**The band gap of Cs2PdCl4 (P4/mmm) as a function of share of Cs replaced by K**

The aim here is to find the share of Cs replaced by K that gives Cs2PdCl4 (P4/mmm) a band gap of 2.07 eV, within 0.01 eV. I ran the calculations with r2SCAN in VASP. I took the crystal structures as relaxed with PBEsol and did not relax them again. The settings are limited to 0, 25, 50, 75 and 100 %, so any run has to use one of them.

The search began at 50 %, with a result of 1.97 eV. The result lies below the target, but one run says nothing about the direction, so I added a run at 0 %. That gave 2.07 eV. Since this lies within the tolerance, no further runs were needed. The search took two runs in total.